Task: among 11 crystals that contain arsenic, locate one whose effective hole mass lies within 0.01 mₑ of 0.25 mₑ. Each candidate gets its own LDA calculation in GPAW 26.7.0. Before these calculations, another method, PBEsol, relaxes the crystal structures. The table lists the band gap of every candidate, taken from earlier calculations.

| candidate | band gap (eV) |
|---|---|
| AlIn4As2P3 (Cm) | 0.46 |
| Al3Sb2As (P3m1) | 0.32 |
| Ga7As3P4 (R3) | 1.12 |
| Ga2AsP (Cmm2) | 1.00 |
| Al8As5P3 (Pm) | 1.20 |
| Ga5InAs3P3 (Cm) | 0.58 |
| Ga4As3P (Pc) | 0.65 |
| Al2Ga2AsP3 (Amm2) | 1.28 |
| Al4As3P (Pc) | 1.32 |
| Al2GaAsP2 (Cm) | 1.33 |
| Ga5As3P2 (Imm2) | 0.84 |

For crystals that contain arsenic, earlier results link a larger band gap to a larger effective hole mass in most cases. That guides which candidate comes next.

Ga4As3P goes first, with an effective hole mass of 0.10 mₑ. That is too low, so we move to a crystal with a larger band gap: Al2GaAsP2, at 1.33 eV. It gives 0.25 mₑ. That settles it. This crystal is the one sought, found after two runs.